**Picking out a crystal of wanted elastic constant C11 from crystals of space group P3m1**

We search 13 crystals of space group P3m1 for one with an elastic constant C11 of 216.06 GPa, within 6.00 GPa, computing candidates one by one with MACE-MPA-0 in MACE 0.3.16. Earlier calculations give the volume per atom of each candidate, listed below.

| candidate | volume per atom (Å³) |
|---|---|
| CaCd2SbP | 26.24 |
| Si5Sn | 22.83 |
| LiSbSe2 | 29.52 |
| In3CoCu | 18.64 |
| TaCrWN3 | 9.89 |
| ZrHfTiSe6 | 21.37 |
| LiYSO | 18.12 |
| Zn3HgSeS3 | 22.67 |
| Zn6Cd2Se3S5 | 22.93 |
| GaB2As2P | 15.88 |
| Al3SbP2 | 23.23 |
| ZrNbSi | 19.45 |
| GdScO3 | 12.98 |

Earlier results for crystals of space group P3m1 show that those with a larger volume per atom mostly have a lower elastic constant C11. This guides the choice of candidates.

We start with Zn3HgSeS3, which gives 91.89 GPa.

The value lies below the target. Next is GaB2As2P, whose volume per atom of 15.88 Å³ is smaller, and it gives 167.28 GPa.

The linear estimate from the last two results is a volume per atom of about 11.49 Å³. GdScO3, with 12.98 Å³, is nearest among those left and gives 221.99 GPa.

This crystal is the one sought, so the search ends after three runs.